Task: find the thickness of a film with (11-20) faces at which GaInAs2 (P3m1) has an ionisation energy of 5.46 eV, within 0.02 eV. The runs use r2SCAN in the unnamed code. The available settings are 4.1, 6.2, 8.3 and 10.3 Å, and no others.

We begin at 8.3 Å and get 5.35 eV. The value is below the target. The direction is not yet known. A second run at 10.3 Å gives 5.22 eV. This moved away from the target. So we go to the other side, to 6.2 Å. The result is 5.46 eV. This is within the tolerance. The search ends.